### Crystals that contain hydrogen screened by volume per atom

Which of 13 crystals that contain hydrogen has a volume per atom of 10.54 Å³, within 0.80 Å³? We calculate the volume per atom with PBEsol in VASP, one candidate at a time. The table below gives the known mean atomic mass of each candidate.

| candidate | mean atomic mass (u) |
|---|---|
| Cs2HF (R-3m) | 71.46 |
| LiAgH2 (Pmn2_1) | 29.21 |
| NaCaSiHO4 (P2_1) | 19.52 |
| MnHSe2 (Cmcm) | 53.47 |
| Ti3NbH8 (Pm-3m) | 20.38 |
| YHO2 (Pnma) | 30.48 |
| YGaH2Se2 (Pmm2) | 53.10 |
| Pb2HN (R-3m) | 107.35 |
| Ca2MgNi3H9 (P-3m1) | 19.31 |
| CaLiGeHO4 (P2_1) | 23.08 |
| NaBH4 (P4_2/nmc) | 6.31 |
| Na4HI3 (Pm-3m) | 59.21 |
| MgSnH3 (Cmcm) | 29.21 |

Earlier results for crystals that contain hydrogen show that those with a higher mean atomic mass mostly have a larger volume per atom. We use this to guide the choice.

We start with Pb2HN. The result is 16.84 Å³. The result is too high. We move to a lower mean atomic mass and take Cs2HF (71.46 u). It gives 28.29 Å³. Cs2HF moved us away from the target. The mean atomic mass alone does not decide the result. The search continues. We are above the target. So we look for a lower mean atomic mass. NaBH4, at 6.31 u, gives 8.77 Å³. A linear estimate through the last two points gives a mean atomic mass of about 12.22 u. Among the remaining crystals, Ca2MgNi3H9 is nearest (19.31 u). We get 8.03 Å³. This is further from the target than before, even though Ca2MgNi3H9 was chosen by the rule of thumb. Clearly the mean atomic mass is not the only thing that matters. We keep going. We are below the target. So we look for a higher mean atomic mass. LiAgH2, at 29.21 u, gives 10.16 Å³. It meets the target within the tolerance. We have found our crystal.